A target shear modulus among crystals that contain tantalum

Which of 8 crystals that contain tantalum has a shear modulus of 85.1 GPa, within 5.0 GPa? We calculate the shear modulus for one candidate at a time, with vdW-DF-cx in SIESTA 5.4.2. The table below shows the volume per atom for each candidate, taken from earlier calculations.

```
candidate   structure  volume per atom (Å³)
TaMoTe4            Pm                  25.5
Ta2VMn           P2/m                  14.9
TaIr3      Cu3Au type                  14.8
Li2TaSbO6          R3                  10.7
Ta2VP3            P-6                  16.9
TaNb        CsCl type                  17.7
TaRh3      Cu3Au type                  14.4
Ta2VC3            P-6                  11.1
```

We draw on earlier results for crystals that contain tantalum. In these, a larger volume per atom mostly means a lower shear modulus. That steers the choice. Candidate one is TaMoTe4. The calculation gives 33.8 GPa. Below the target. Next comes TaNb, with a smaller volume per atom of 17.7 Å³. It gives 49.0 GPa. We need a higher value, so we move to a smaller volume per atom. Ta2VMn has 14.9 Å³ and gives 81.0 GPa. This is the crystal we are looking for, so the search ends.